The aim is to identify the biaxial strain in the (110) plane for which the mean nearest-neighbour distance of YSc2N3 (I4/mmm) equals 2.200 Å to within 0.002 Å. This is addressed by calculations with VASP 6.6.1 at the PBEsol level. Only the settings -2.25, -1.5, -0.75 and 0 % could be sampled in the runs.

The first calculation, at 0 %, gives 2.215 Å. It is known that stretching a crystal usually moves its atoms apart. With the value so far too high, -1.5 % was therefore calculated next, giving 2.187 Å. Assuming a linear dependence between the last two points, the target would be reached at about -0.80 %. At -0.75 %, the nearest setting available, 2.201 Å is obtained. This meets the target: at -0.75 %, 2.201 Å is obtained.

A complete list of the runs, arranged in the sequence in which they were carried out, is given in the table below.

| strain (%) | mean nearest-neighbour distance (Å) |
|---|---|
| 0 | 2.215 |
| -1.5 | 2.187 |
| -0.75 | 2.201 |